The target is an in-plane stress of 2.3 GPa for PtS (P4_2/mmc). A deviation of up to 0.3 GPa is acceptable. We change the biaxial strain in the (001) plane and calculate with PBEsol in ABINIT 10.8.3. Keep in mind that only a few settings are available. They are -2, -1, +1 and +2 %.

At -1 %, the first calculation yields -1.5 GPa.
The current value is too low. Here the physics helps, since more stretching needs more tensile stress. The next setting is therefore +2 %. It gives 3.1 GPa.
One result is above the target and one is below. They come from -1 % and +2 %. So we run at +1 %, between them, and obtain 1.6 GPa.
No setting hits the target this time. The neighbours +1 % and +2 % give results on either side of 2.3 GPa. Neither is within the tolerance. The nearer one is +1 %, at 1.6 GPa. If we join the two results with a straight line, it reaches the target at about +1.5 %.